The question was which of 8 crystals of 5 elements had an effective electron mass of 0.483 mₑ, within 0.010 mₑ. The effective electron mass was calculated for one candidate at a time with PBEsol in VASP.

Below, each candidate is listed with its minimum direct gap, taken from earlier calculations.

| candidate | structure | minimum direct gap (eV) |
|---|---|---|
| Zr2Hf4SiGeO16 | P-4m2 | 3.9 |
| Rb2PbSeSO6 | R-3m | 3.2 |
| Sc4Al2GaInN8 | P2/m | 0.8 |
| AlGaIn2AsP3 | Amm2 | 0.7 |
| HfCu2HgSeS3 | Cm | 0.7 |
| BaMgWMoO8 | I-4 | 3.2 |
| BaSrZrHfO6 | R-3m | 3.4 |
| Ba4Zr2SnPbO12 | I4/mmm | 1.3 |

In earlier results for crystals of 5 elements, those with a larger minimum direct gap tended to have a larger effective electron mass. Candidates were chosen with this in mind.

For the first candidate, Rb2PbSeSO6, the result was 0.469 mₑ. Too low. The search moved to a larger minimum direct gap and chose BaSrZrHfO6, at 3.4 eV, which gave 0.477 mₑ. With this result the crystal sought was found, and no further candidates were calculated.